Among 12 crystals of three elements, we seek one whose volume per atom equals 14.34 Å³ within 1.00 Å³, evaluating the candidates one after another with PBE in VASP.

The mean atomic mass is already known for every candidate and is listed in the table below.

```
candidate,structure,mean atomic mass (u)
Nb3Sn2S2,R-3m,83
RbLa2Cl2,I4/mmm,87
B4As3N,Pmm2,35
RbNbP2,P-3m1,60
H3ClO,R3m,11
Ga2SnSe,P6/mmm,84
BiSb3O2,Fd-3m,101
Ti3Al4Ni,P4/mmm,39
InH2F3,P6/mmm,29
RbGeN,P4/nmm,57
LiRe2H3,P6/mmm,64
Mg4TlF3,Pm-3m,45
```

Among crystals of three elements, a higher mean atomic mass has mostly gone with a larger volume per atom in earlier results, which helped direct the search.

The search starts with InH2F3, for which the volume per atom is 12.67 Å³. This is too low, so a crystal with a higher mean atomic mass comes next: B4As3N, whose mean atomic mass is 35 u. It gives 11.79 Å³. Against the rule of thumb, the step to B4As3N moved the result away from the target. The mean atomic mass is therefore not all that matters, and we carry on. Since the result lies below the target, we turn to a crystal with a higher mean atomic mass, namely Ti3Al4Ni (39 u), which yields 15.29 Å³. Since this result lies within the tolerance, the crystal is the one sought, and no further candidates were needed.